Our goal is a crystal with a density of 7.0 g/cm³, within 0.1 g/cm³, among 11 crystals that contain antimony. With vdW-DF-cx in SIESTA 5.4.2, we calculate one candidate at a time until we find one.

The mean atomic mass of every candidate is known in advance and is given in the following table.

| candidate | structure | mean atomic mass (u) |
|---|---|---|
| LiNbAlSbO6 | Pm | 34 |
| AlIn2AuSb4 | P-4m2 | 118 |
| AuSn2Sb | P-3m1 | 139 |
| RbCdSb | P4/nmm | 107 |
| SbI2 | I4/mmm | 125 |
| In2SbP | P-4m2 | 96 |
| GeSb4Te7 | P-3m1 | 121 |
| In8Sb3As5 | Cm | 104 |
| GeBi2Sb2I2 | R-3m | 141 |
| GaInSb2 | R-3m | 107 |
| Mn2SbCl | P4mm | 67 |

Among crystals that contain antimony, earlier results show that the density is mostly higher when the mean atomic mass is higher, which gives us a sensible order in which to test the candidates.

Our first choice is Mn2SbCl. Its density is 5.1 g/cm³. Too low. A crystal with a higher mean atomic mass should bring us closer, so we try AlIn2AuSb4 with 118 u, which gives 6.0 g/cm³. Since we are below the target, the next candidate should have a higher mean atomic mass. We choose GeBi2Sb2I2, whose mean atomic mass is 141 u, and get 7.0 g/cm³. This matches the target of 7.0 g/cm³, so the search stops after three runs.